**Picking, from crystals that contain aluminium, a crystal with a chosen effective electron mass**

We are given 12 crystals that contain aluminium and need one with an effective electron mass of 0.42 mₑ, to within 0.01 mₑ. Candidates are calculated one by one using PBE in VASP.

Earlier calculations give the following values of band gap for the candidates.

| candidate | structure | band gap (eV) |
|---|---|---|
| Al3In3AsP5 | Pmm2 | 1.21 |
| AlGa4InN6 | Cm | 1.53 |
| AlN | P6_3/mmc | 3.22 |
| CaAl4PbTe8 | P422 | 1.38 |
| Al2Au2TeSe3 | C2 | 0.92 |
| MgAlGaO4 | Imma | 3.75 |
| BaHfAl2O6 | R3 | 4.28 |
| Al3GaB2N6 | P31m | 3.72 |
| Zn2AlGa2InO8 | Cm | 1.47 |
| Al2AsP | C2 | 1.43 |
| AlAsO4 | P3_221 | 3.87 |
| Al2InSb3 | P3m1 | 0.44 |

Earlier results for crystals that contain aluminium show that those with a larger band gap mostly have a larger effective electron mass. This guides the choice of the next candidate.

For MgAlGaO4, the first candidate, the result is 0.32 mₑ. To bring the value up, the next candidate has a larger band gap: BaHfAl2O6 (4.28 eV). It returns 0.43 mₑ. The search ends with BaHfAl2O6 at 0.43 mₑ, after two runs.